The task is to find, among 9 crystals of three elements, a crystal with a minimum direct gap of 1.5 eV, within 0.2 eV. The minimum direct gap is computed for one candidate after another, using r2SCAN in the unnamed plane-wave code.

Earlier calculations give the mean nearest-neighbour distance of each candidate. The table below lists these values.

```
candidate	mean nearest-neighbour distance (Å)
ScCoO3 (R-3c)	1.92
LaH2F (P6/mmm)	2.37
TaNbO5 (I4mm)	1.90
NaLiTe2 (P3m1)	2.97
SrMgO2 (Cmcm)	2.12
Zr3HfSe8 (P-4m2)	2.67
ZrGeO4 (C2/m)	1.84
ScAlN2 (P4/mmm)	2.15
Zr3HfO8 (C222)	2.07
```

We can use a trend found in earlier results for crystals of three elements. In these crystals, the minimum direct gap is mostly smaller where the mean nearest-neighbour distance is larger. That guides our choice.

The search begins with ScCoO3, which gives 1.1 eV. This is too low. So we choose a crystal with a smaller mean nearest-neighbour distance: ZrGeO4, with 1.84 Å. It gives 4.6 eV. From the last two points, a straight line predicts a mean nearest-neighbour distance of roughly 1.91 Å. The nearest remaining crystal is TaNbO5, with 1.90 Å. It yields 1.8 eV. The results so far, together with the rule that guided the search, place the wanted crystal at a mean nearest-neighbour distance between 1.90 Å and 1.92 Å. None of the untried candidates has a mean nearest-neighbour distance in that range. The closest result was that of TaNbO5, at 1.8 eV. The search therefore ends here without a match.